The volume per atom of Mo2SeS3 (P3m1) is to be brought to 18.22 Å³, within 0.02 Å³, by adjusting the strain along [1-100] under uniaxial stress. Each run is a PBE+D3(BJ) calculation in GPAW 26.7.0. The available runs are limited to the settings 0, +1.2, +2.4 and +3.6 %.

The initial run is made at 0 % and gives 17.82 Å³.

The last value was too low, and stretching a crystal usually gives it more volume. Accordingly, +1.2 % is tried next and yields 17.96 Å³.

From the last two runs, a linear estimate puts the target at about +3.4 %. At +3.6 %, the nearest setting to this, the result is 18.23 Å³.

The result meets the target within the tolerance, and the search stops here, after three runs.